Pressure required for a given lattice parameter c of ZnSiN2 (R3m)

Calculations with PBE+D3(BJ), carried out in Quantum ESPRESSO, are used to find the pressure that brings the lattice parameter c of ZnSiN2 (R3m) to 15.3368 Å, within 0.0100 Å. Of all possible settings, only 0, 3, 6 and 9 GPa are covered by calculations.

At 0 GPa, the starting point, the result is 15.5459 Å. The value so far is too high. Since pressure usually shortens the lattice parameters, the next setting is 6 GPa, on the side this points to. It gives 15.3978 Å. A straight line through the last two runs reaches the target at about 8.5 GPa. The nearest available setting is 9 GPa, which gives 15.3337 Å. Here the result is close enough to 15.3368 Å to fall within the tolerance, which ends the search.

The runs described above are listed below in the order in which they were made.

```
pressure (GPa)	c (Å)
0	15.5459
6	15.3978
9	15.3337
```